**Selection of a crystal by minimum direct gap from crystals that contain silicon**

One candidate at a time, AM05 calculations in VASP give the minimum direct gap of 9 crystals that contain silicon, until one reaches 3.2 eV within 0.1 eV. The crystal structures were relaxed beforehand with PBE. The table lists the known mean atomic mass of every candidate.

\begin{tabular}{lrr}
\hline
candidate & structure & mean atomic mass (u) \\
\hline
SiGe4 & C2/m & 63.72 \\
Zn4SiSnO8 & P2/m & 38.31 \\
SiGe2SnO8 & Immm & 35.00 \\
YNbSi2O8 & I-4 & 30.50 \\
SiPbC2 & P3m1 & 64.83 \\
Si6GeC7 & R3m & 23.23 \\
Si2SnO6 & C222 & 30.10 \\
SiC & P6\_3mc & 20.05 \\
Si7SnC8 & P3m1 & 25.71 \\
\hline
\end{tabular}

For crystals that contain silicon, earlier results show that a higher mean atomic mass mostly goes with a smaller minimum direct gap, and the choice of candidates follows this.

1. We start with YNbSi2O8, which gives 2.7 eV.
2. The result is too low. Next is Si6GeC7, whose mean atomic mass is lower (23.23 u), giving 3.0 eV.
3. This is too low, so a crystal with a lower mean atomic mass is next: SiC, at 20.05 u. It gives 3.2 eV.

The result meets the target of 3.2 eV within tolerance, and the search ends with this crystal after three runs.